### Matching a wanted band gap within crystals of space group Cm

There are 9 candidates, all crystals of space group Cm. The goal is a band gap of 1.521 eV, with a tolerance of 0.080 eV. Calculations use HSE06 in VASP, one crystal at a time. These calculations start from structures relaxed with r2SCAN. The table below gives the known mean atomic mass of each candidate.

```
candidate,mean atomic mass (u)
Ga6Sb3As2P,80.37
AlGa5As2P4,54.11
Ag4TeSeS4,76.63
Sn2Pb4Te4SeS,140.64
ZrHfN2O,62.75
In5Sb2P3,91.05
AlIn2As2P,72.91
Hf2Sn2SeS7,74.82
TaNb2VO10,41.26
```

The choice is guided by earlier results for crystals of space group Cm. There, a higher mean atomic mass usually means a smaller band gap.

The opening candidate, AlGa5As2P4, yields 2.130 eV. The result exceeds the target. So the search moves to a higher mean atomic mass, picking AlIn2As2P (72.91 u). The result is 1.478 eV. This is the crystal that was looked for. The search took two runs.